# Selecting from crystals that contain magnesium by minimum direct gap

Calculations with PBE in GPAW 26.7.0, one candidate at a time, are to find which of 11 crystals that contain magnesium has a minimum direct gap of 1.2 eV within 0.1 eV. Earlier calculations give the volume per atom of each candidate, as listed in the table below.

\begin{tabular}{lr}
\hline
candidate & volume per atom (Å³) \\
\hline
Mg3ZnF8 (C2/m) & 11.574 \\
Mg2ScSe3F (P-6m2) & 18.730 \\
CaMg2Bi2 (P-3m1) & 30.676 \\
MgTe (P6\_422) & 30.349 \\
CaMgNF (I-4m2) & 13.707 \\
MgPb2TeSe2 (P-3m1) & 28.512 \\
MgCdTe2 (P-4m2) & 35.096 \\
Mg2CdTe2Se (P3m1) & 32.293 \\
MgTi2O5 (Pmmn) & 12.535 \\
Mg2AsCl (P3m1) & 23.588 \\
MgSnB2O6 (R-3) & 9.915 \\
\hline
\end{tabular}

The choice is guided by earlier results for crystals that contain magnesium, in which the minimum direct gap is mostly smaller where the volume per atom is larger. First, MgTi2O5 is calculated, giving 3.2 eV. Since the result is too high, MgPb2TeSe2 is taken next, with its larger volume per atom of 28.512 Å³. It gives 0.8 eV. A straight line through the two latest results suggests a volume per atom near 25.849 Å³. The remaining crystal closest to it is Mg2AsCl (23.588 Å³), with a result of 1.3 eV. This crystal is therefore the one sought, found after three runs.